Aim of this series: the biaxial strain in the (110) plane giving CsCl (CsCl type) a band gap of 6.449 eV within 0.010 eV, found from runs with HSE06@PBE in GPAW. Geometry: relaxed with LDA prior to the calculations recorded here. Settings available for the runs: -4.5, -3, -1.5 and 0 %. Nothing in between could be run.

Run 1 was made at 0 % and gave 6.535 eV.
The result of the first run, made at an end of the range of settings, was too high. That left only the settings on one side. -3 % was tried next and gave 6.367 eV.
A linear estimate placed the target at about -1.5 %. The run was made at -1.5 % instead, as the nearest possible setting, and gave 6.452 eV.
The result lay within the tolerance, so the search stopped there.